Which biaxial strain in the (11-20) plane puts the volume per atom of YAl3Ni2 (P6/mmm) at 14.695 Å³, allowing 0.040 Å³ either way? Runs with PBEsol in VASP provide the answer. Runs were possible at a fixed set of values, namely -4.5, -3, -1.5 and 0 %.

At 0 %, the first calculation yields 15.503 Å³. A known effect guides the next step: stretching a crystal usually gives it more volume. The value so far is too high. So the search moves to -1.5 %. That run gives 15.208 Å³. A linear estimate from the last two runs puts the target near -4.1 %. We run at -4.5 %, the nearest setting. The result is 14.667 Å³. This meets the target closely enough, and the search ends.

All of the calculations described so far appear below. They are listed in the order they were run.

```
strain (%)  volume per atom (Å³)
0                         15.503
-1.5                      15.208
-4.5                      14.667
```